The task is to find, among 12 crystals of three elements, one with a band gap of 1.30 eV ± 0.20 eV. Candidates are calculated one after another with r2SCAN in GPAW. Lattice and atomic positions were taken from an earlier relaxation carried out with PBE.

The following table lists the candidates with their mean atomic mass, which is known beforehand.

```
candidate  structure  mean atomic mass (u)
SnSiO4            P2                  35.1
MgZn3O4         P3m1                  35.6
Zr4ZnAg         Cmmm                  89.7
Pb5Se4S         Immm                 138.4
Ga4Sb3P        P-43m                  84.4
LiAsO2          R-3m                  28.5
Zr3HfO8           P1                  48.3
AlIn4As5          Cm                  86.1
AlBSb2          P3m1                  70.3
Al3BP4         P-43m                  27.0
HfTiSi4         Amm2                  56.4
YGaO3           R-3c                  41.3
```

The choice of candidates is guided by a trend seen in earlier results for crystals of three elements: where the mean atomic mass is higher, the band gap is mostly smaller.

Ga4Sb3P is calculated first, and its band gap is 0.17 eV.

Since the value is too low, the next crystal should have a lower mean atomic mass. The choice is HfTiSi4, at 56.4 u, and it yields 0.00 eV.

HfTiSi4 takes the value further from the target, not closer, which shows that the mean atomic mass is only part of the picture. The search carries on. Since the value is too low, the next crystal should have a lower mean atomic mass. The choice is LiAsO2, at 28.5 u, and it yields 1.27 eV.

The result matches the target of 1.30 eV within the tolerance, and this crystal is the one sought. The search ends after three runs.